Our aim was to find a candidate among 10 crystals of space group P-3m1 that contain arsenic with a longitudinal speed of sound within 0.1 km/s of 3.9 km/s. The calculations were done one crystal at a time in UPET with PET-OMat-S.

The known mean atomic mass values of the candidates are these:

| candidate | mean atomic mass (u) |
|---|---|
| LaAl2As2 | 68.54 |
| VMnAs2 | 63.93 |
| AlIn2As3 | 80.23 |
| Cs3As2I9 | 120.76 |
| Nb2BiAsS4 | 74.74 |
| BaCaLi2As2 | 56.86 |
| VCrAs2 | 63.20 |
| SrCa2As2 | 63.52 |
| CrNiAs2 | 65.13 |
| CaMg2As2 | 47.71 |

Earlier results for crystals of space group P-3m1 that contain arsenic show that those with a higher mean atomic mass mostly have a lower longitudinal speed of sound. We used this to guide which candidate to try.

We started with SrCa2As2, which gives 4.3 km/s.

The result is too high. LaAl2As2, with a mean atomic mass of 68.54 u, is a candidate with a higher mean atomic mass, and it gives 4.5 km/s.

With LaAl2As2 the value moved the wrong way, even though the rule of thumb said otherwise. The mean atomic mass alone does not settle it, so we went on. To bring the result down, the search picks a crystal with a higher mean atomic mass: AlIn2As3 (80.23 u). It gives 3.9 km/s.

This matches 3.9 km/s within the tolerance, so the search is over.